At what pressure does the lattice parameter a of Cu2O (Pn-3m) reach 4.135 Å, within 0.008 Å? Calculations with PBEsol in VASP 6.6.1 are used to answer this. The available settings are limited to 0, 5, 10, 15 and 20 GPa.

The first run, at 5 GPa, gives 4.182 Å.
Given that pressure usually shortens the lattice parameters and that the present value is too high, the next run uses 15 GPa. Its result is 4.103 Å.
A straight line through the two latest runs meets the target at roughly 10.9 GPa. The next run is therefore at 10 GPa, the nearest available setting, giving 4.140 Å.
With this result inside the tolerance, the search is complete after three runs.